# Setting the lattice parameter c of MnNiGe (P6_3/mmc) by share of Ni replaced by Au

I ran MACE-MPA-0 in MACE to find the share of Ni replaced by Au at which MnNiGe (P6_3/mmc) reaches a lattice parameter c of 5.40 Å. The tolerance was 0.02 Å. The runs are limited to 0, 8.33, 16.67 and 25 %.

The first run, at 8.33 %, gives 5.44 Å. That is too high. One run doesn't show which way to go, so I made a second one at 25 %. It gives 5.92 Å.

The last step moved the result away from the target. 0 %, on the opposite side, gives 5.39 Å. So the answer is 0 %, where the result is 5.39 Å. The search took three runs. By interpolation between the runs, 5.40 Å falls at about 1.67 %.

Below are all the runs I just described, in the order they were made.

\begin{tabular}{lr}
\hline
share replaced (\%) & c (Å) \\
\hline
8.33 & 5.44 \\
25 & 5.92 \\
0 & 5.39 \\
\hline
\end{tabular}